Using PBEsol in GPAW, we calculate the band gap of 10 films with (110) faces that contain sulfur one by one until we find a band gap of 1.5 eV within 0.1 eV. The mean nearest-neighbour distance of every candidate is already known from previous calculations. The values are collected here:

```
candidate      crystal structure                    film  mean nearest-neighbour distance (Å)
Pb2TeS(110)               P4/mmm                   6.3 Å                                 2.83
Ga2GeS(110)                I-42d                  11.9 Å                                 2.41
La2Sc3S5(110)                  –  9 Å, La at the surface                                 2.57
SnS(110)               rock salt                  12.2 Å                                 2.65
CuBS2(110)                 I-42d                   7.0 Å                                 1.97
SnS2(110)                  I-42d                   9.7 Å                                 2.35
Cd3SeS2(110)              Cmc2_1                  18.8 Å                                 2.52
CaSO4(110)                 F-43m                   9.0 Å                                 1.59
BaS(110)               rock salt                  13.7 Å                                 3.06
GeS2(110)                  I-42d                   7.9 Å                                 2.16
```

In earlier work on films with (110) faces that contain sulfur, crystals with a larger mean nearest-neighbour distance mostly had a smaller band gap. We rely on this trend, within films with (110) faces that contain sulfur, to pick the next candidate.

We start with Ga2GeS(110) and obtain 0.8 eV.

As the value falls short of the target, the next candidate is chosen with a smaller mean nearest-neighbour distance. This is GeS2(110) (2.16 Å), which yields 1.9 eV.

Fitting a straight line to the last two results points to a mean nearest-neighbour distance of about 2.25 Å. The nearest candidate left is SnS2(110) with 2.35 Å, and we find 1.5 eV.

That makes it the crystal we set out to find.